# Choice of a crystal among crystals of space group P3m1 by transverse speed of sound

A transverse speed of sound of 1.90 km/s, within 0.09 km/s, is the target for a search among 11 crystals of space group P3m1. The calculations use MACE-MPA-0 in MACE, one candidate after another. Earlier calculations give the mean nearest-neighbour distance of each candidate:

```
candidate    mean nearest-neighbour distance (Å)
CuAgSnBi                                  2.7447
BeCd5Se3S3                                2.5002
CuAgAu4Sn6                                2.7998
Ni6Ru2Si3Ge                               2.3950
VCr2WN4                                   2.0622
Mg8TeSe3S4                                2.5291
GaAuSe2                                   2.4939
Pb6Te2Se3S                                3.1361
Rb2KTa3O9                                 2.1291
NbVCN                                     2.1283
ZnBeCdS3                                  2.2649
```

The search is guided by a trend seen in earlier results for crystals of space group P3m1: where the mean nearest-neighbour distance is larger, the transverse speed of sound is mostly lower.

First comes ZnBeCdS3. Its transverse speed of sound is 2.58 km/s. This is too high, so the next candidate has a larger mean nearest-neighbour distance: BeCd5Se3S3, at 2.5002 Å. It gives 1.76 km/s. A linear estimate from the last two results points to a mean nearest-neighbour distance of about 2.4600 Å. The closest remaining candidate is GaAuSe2, at 2.4939 Å, which gives 1.06 km/s. This goes against the rule of thumb: the value for GaAuSe2 lies further from the target. Other factors besides the mean nearest-neighbour distance play a part. To raise the result, a crystal with a smaller mean nearest-neighbour distance is taken: Ni6Ru2Si3Ge (2.3950 Å). Its result is 1.87 km/s. Its result meets the target of 1.90 km/s within the tolerance, and the search among the crystals ends.